Matching a target mean nearest-neighbour distance within crystals of space group P-3m1

Which of 14 crystals of space group P-3m1 has a mean nearest-neighbour distance of 3.3699 Å, within 0.0300 Å? The mean nearest-neighbour distance is calculated for one candidate at a time with SevenNet-l3i5 in SevenNet 0.13.0. The table below gives the mean atomic mass of every candidate, which is known in advance.

| candidate | mean atomic mass (u) |
|---|---|
| TiNb5N6 | 49.70 |
| Ce2SnO6 | 54.99 |
| CsCu3O2 | 59.26 |
| Ti3Ta3Al2C4 | 65.70 |
| Hf3Nb3Al6C10 | 49.83 |
| Zr2MoN3 | 53.40 |
| CdCu2SnO4 | 52.78 |
| CoPd | 82.68 |
| Hf8Al4CN3 | 99.37 |
| Co2IrSi6 | 53.18 |
| KTlBr2 | 100.82 |
| Ga2InBiO6 | 55.92 |
| ZrHf2C2N | 81.04 |
| AlAg | 67.43 |

For crystals of space group P-3m1, earlier results suggest that the mean nearest-neighbour distance is mostly larger where the mean atomic mass is higher. The choice of candidates follows this trend.

1. The first candidate is CoPd, with a mean nearest-neighbour distance of 2.5224 Å.
2. The value falls short of the target. Next is KTlBr2, which has a higher mean atomic mass (100.82 u), and it gives 3.3792 Å.

This is the crystal the search was looking for, found after two runs.